At which share of Ge replaced by Si does the lattice parameter b of Ni2PdPtGe4 (Pm) come to 3.45 Å, within 0.01 Å? This was determined from r2SCAN calculations in the unnamed plane-wave code. Only the settings 0, 25, 50, 75 and 100 % are accessible in the present set of runs.

Starting from 75 %, we obtain 3.47 Å. Being too high, the result alone does not indicate the way to go, so we tried 25 % next and obtained 3.53 Å. From a straight line through the two most recent points, the target lies at roughly 92 %. At 100 %, the closest setting available, we obtain 3.45 Å. Since this result is within the tolerance, no further runs were needed. In total, the search took three runs.

A full record of the runs, kept in the order of execution, is given in the table below.

| share replaced (%) | b (Å) |
|---|---|
| 75 | 3.47 |
| 25 | 3.53 |
| 100 | 3.45 |